## Setting biaxial strain in the (010) plane to reach a chosen volume per atom in TaNO (P2_1/c)

The aim is to find the biaxial strain in the (010) plane at which TaNO (P2_1/c) attains a volume per atom of 10.515 Å³ (tolerance 0.020 Å³). Calculations with LDA in Quantum ESPRESSO 7.5 are used to answer this. Only the settings -0.8, 0, +0.8 and +1.6 % are accessible to the calculations.

At 0 %, the initial calculation yields 10.369 Å³. At this stage the result is too low. It is known that stretching a crystal usually gives it more volume. The search therefore moves to +0.8 %, where the value is 10.475 Å³. The direction was correct, though the step was too small. At +1.6 %, further on, the value is 10.583 Å³. Although the target of 10.515 Å³ lies between the results for the neighbouring settings +0.8 % and +1.6 %, neither is within the tolerance. The closest result belongs to +0.8 %, namely 10.475 Å³. By linear interpolation, the target would be reached at approximately +1.10 %.